### Tuning the density of states near the Fermi level of ReW2MoO8 (single layer) by varying the biaxial strain in its plane

Which biaxial strain in its plane brings the density of states near the Fermi level of ReW2MoO8 (single layer) to 0.34 states/eV per atom within 0.01 states/eV per atom? PBEsol runs in GPAW decide it. Only -0.75, 0, +0.75 and +1.5 % are available as settings.

Start at -0.75 %, giving 0.38 states/eV per atom. Value too high at the extreme setting of the first run. That leaves settings on one side only. Next: 0 %, giving 0.34 states/eV per atom. The target of 0.34 states/eV per atom is met within tolerance, so the search stops here.